# Screening crystals of space group Amm2 by mean nearest-neighbour distance

Among 14 crystals of space group Amm2, the aim was to find one whose mean nearest-neighbour distance is 2.608 Å, give or take 0.040 Å. Each candidate was calculated in turn with rev-vdW-DF2, using CP2K.

For guidance, the table below gives the known mean atomic mass of each candidate.

| candidate | mean atomic mass (u) |
|---|---|
| GaIn3Sb4 | 112.65 |
| Ca2GaIn | 66.17 |
| Ti3Ta2VN6 | 53.37 |
| TaNb4CN4 | 62.06 |
| ZrTiGe2 | 71.09 |
| HfTiGe2 | 92.90 |
| AlBN2 | 16.45 |
| TiAlRu | 58.64 |
| Si4GeC3 | 27.63 |
| SrTiO3 | 36.70 |
| HgSbI2N | 118.03 |
| Ca2GaSn | 67.15 |
| HfRh3Ir3As4 | 123.96 |
| Ca2GaGe | 55.63 |

Past results for crystals of space group Amm2 show the mean atomic mass and mean nearest-neighbour distance rising together for the most part, with a higher mean atomic mass generally meaning a larger mean nearest-neighbour distance. That shaped the order of the search.

For Ca2GaSn, the first candidate, the mean nearest-neighbour distance came out as 3.018 Å. Since the result is above the target, I picked SrTiO3, whose mean atomic mass is lower, at 36.70 u. It came out at 2.071 Å. A linear estimate based on the last two runs points to a mean atomic mass of about 53.97 u, so I took Ti3Ta2VN6, whose mean atomic mass of 53.37 u is the nearest remaining. It gave 2.120 Å. That is too low, so the next candidate had a higher mean atomic mass: Ca2GaIn, at 66.17 u. It gave 3.071 Å. Fitting a straight line to the last two results gives a mean atomic mass of 59.94 u or so for the target. Among the rest, TiAlRu is closest at 58.64 u, and its value came to 2.581 Å. This crystal fits the target, so no further candidates needed checking.